**Finding the pressure that gives Y2HfGeO7 (Cm) a chosen minimum direct gap**

The pressure is varied for Y2HfGeO7 (Cm). The aim is a minimum direct gap of 3.14 eV, with a tolerance of 0.02 eV. The unnamed code computes each run with r2SCAN. We can run the calculation at 0, 2.5, 5, 7.5 and 10 GPa, and at no other setting.

First run: at 2.5 GPa, the value is 2.99 eV. The value is too low. With one run, the direction is unclear. We add a run at 5 GPa, with result 3.06 eV. A straight line through the last two runs reaches the target at about 7.9 GPa. The nearest available setting is 7.5 GPa. It gives 3.14 eV. This matches the target of 3.14 eV within the tolerance. The search ends after three runs.